Question: at which share of Se replaced by S does the Young's modulus of BeSe (zinc blende) reach 145.99 GPa, within 2.00 GPa? Calculations with PBEsol in VASP answer it. Runs are possible only at 0, 25, 50, 75 and 100 %.

Starting at 100 %, the calculation returns 161.53 GPa. The first run sits at an end of the available range, and its value is too high. This leaves settings on one side only. The next run uses 75 % and gives 152.98 GPa.

A linear estimate places the target at about 55 %. Since 50 % is the nearest available setting, the next run uses it and gives 145.25 GPa. With this result inside the tolerance, the search ends. It takes three runs in all.

This table collects the runs described above and keeps their original order.

<table>
<tr><th>share replaced (%)</th><th>Young's modulus (GPa)</th></tr>
<tr><td>100</td><td>161.53</td></tr>
<tr><td>75</td><td>152.98</td></tr>
<tr><td>50</td><td>145.25</td></tr>
</table>